The question is at which biaxial strain in its plane the film height of ZrSnSe4 (single layer) reaches 3.23 Å, within 0.01 Å. I answered it with calculations using PBEsol in VASP. Settings other than -1.6, -0.8, 0, +0.8 and +1.6 % could not be run, so only those values are covered.

A first run at -1.6 % yields 3.25 Å. With the first run at the end of the range already too high, the search could only move one way. Running 0 % gave 3.20 Å. Based on a straight line through the previous two runs, about -0.96 % should do it. Running at -0.8 %, the nearest option, gives 3.23 Å. Close enough: the result is within tolerance, and three runs were needed in total.